# Mean nearest-neighbour distance across crystals that contain tungsten: looking for a match to the target

The goal here is to find, among 12 crystals that contain tungsten, one with a mean nearest-neighbour distance of 2.6293 Å, within 0.0100 Å. Candidates were calculated one after another with PBEsol in VASP. The table below gives the mean atomic mass of each candidate, which is known beforehand.

```
candidate	structure	mean atomic mass (u)
Ba2ReWO6	Fm-3m	74.07
V2WC3	P-62c	53.63
WMo3	P2_1/m	117.92
La2WO6	P2_12_12_1	61.96
CrWN2	P-6m2	65.96
HfNb3WC5	R3m	70.11
VW2MoO10	Cm	48.18
HfW3N4	C2/m	98.25
TaWO5	Amm2	63.54
Ba2WPbO6	I4/m	76.17
WMo5N6	C2/m	62.30
RuWMoB2	Cmmm	80.50
```

Earlier data on crystals that contain tungsten point the way here. Those with a higher mean atomic mass mostly show a larger mean nearest-neighbour distance.

Starting with RuWMoB2, the calculated mean nearest-neighbour distance is 2.1599 Å. The value falls short, which points to a crystal with a higher mean atomic mass. Next is WMo3 (117.92 u), giving 2.6234 Å. That matches the target of 2.6293 Å, and the search ends with this crystal.